At which pressure does the volume per atom of PbSe (CsCl type) come to 23.9 Å³, within 0.1 Å³? This was answered with PBEsol calculations in VASP 6.6.1. Runs were possible only at 0, 2, 4 and 6 GPa.

At 0 GPa, the first run gave 25.5 Å³.
It is known that pressure lowers the volume per atom. Because the current value was too high, 2 GPa was chosen next. It gave 24.6 Å³.
The last two results, joined by a straight line, pointed to about 3.6 GPa. The nearest setting was 4 GPa, which gave 23.9 Å³.
As this lay within the tolerance, the search stopped here, having used three runs.